Goal: find the share of Pt replaced by Al at which the Debye temperature of ThPt3 (P6_3/mmc) reaches 318.4 K, within 5.0 K. Calculations with MACE-MPA-0 in MACE answer this. Possible settings: 0, 66.7, 83.3 and 100 % only.

Run one is at 0 % and gives 221.3 K. First run at an end of the range: too low. Remaining settings all lie on one side, and 83.3 % is next, with 257.2 K.

Moving further in the same direction, to 100 %, gives 315.9 K. This is within the tolerance, so the search ends.